Al2Ni (Immm): biaxial strain in the (001) plane for a specified maximum zone-centre phonon frequency without LO shift

At which biaxial strain in the (001) plane does Al2Ni (Immm) have a maximum zone-centre phonon frequency without LO shift of 448.2 cm⁻¹, within 0.7 cm⁻¹? This is determined with PBEsol calculations in SIESTA. Runs are possible only at -2.4, -1.6, -0.8 and 0 %.

The first run, at 0 %, gives 461.4 cm⁻¹. The first run already used a setting at the end of the range, and its value came out too high. That leaves only the settings on one side of it, so the next run uses -1.6 %. It gives 454.9 cm⁻¹. The last step went the right way but not far enough. The next run, at -2.4 %, gives 447.9 cm⁻¹. The result lies within the tolerance, and no further runs are needed.